Screening crystals that contain manganese by net spin moment per atom

Goal of this workflow: among 10 crystals that contain manganese, find one whose net spin moment per atom is within 0.050 μB of 0.966 μB. The candidates are calculated one at a time in Quantum ESPRESSO at the PBE level. The table below lists the density of states near the Fermi level of each candidate, taken from earlier calculations.

| candidate | structure | DOS within 0.2 eV of the Fermi level (states/eV per atom) |
|---|---|---|
| Y2MnAlO6 | R-3 | 0.39 |
| LaMnFeGe2 | I-4m2 | 0.49 |
| Li2MnFeO4 | I-4m2 | 0.40 |
| MnNi3Pt3Ru | P4mm | 1.20 |
| MnFe3Pd2Pt2 | P4mm | 0.68 |
| Mn2PbSb | P-6m2 | 0.53 |
| MnFeCoPd | Amm2 | 0.83 |
| VMnBi2 | P-3m1 | 0.92 |
| MnCd2Cu | P4/mmm | 0.61 |
| VMnO4 | Cmmm | 0.43 |

Previous results for crystals that contain manganese show net spin moment per atom mostly increasing with density of states near the Fermi level, so the candidates are chosen with that in mind. We start with Y2MnAlO6, which gives 0.400 μB. That is too low, so we move to a crystal with a higher density of states near the Fermi level: MnCd2Cu, at 0.61 states/eV per atom. It gives 0.944 μB. This crystal meets the target within the tolerance. The search took two runs in total.